The aim is to find the pressure at which HfSnS4 (P-3m1) has a lattice parameter a of 3.602 Å, within 0.001 Å. The lattice parameter a is calculated with PBE+D3(BJ) in VASP. The available settings are limited to 0, 0.5, 1 and 2 GPa.

The first run, at 0 GPa, gives 3.631 Å. Given that pressure usually shortens the lattice parameters and that the present value is too high, the next run uses 0.5 GPa. Its result is 3.623 Å.

A linear estimate from the last two runs places the target near 1.81 GPa. The closest setting that can be run is 2 GPa, and it gives 3.602 Å. This meets the target of 3.602 Å within the tolerance, and no further runs are needed.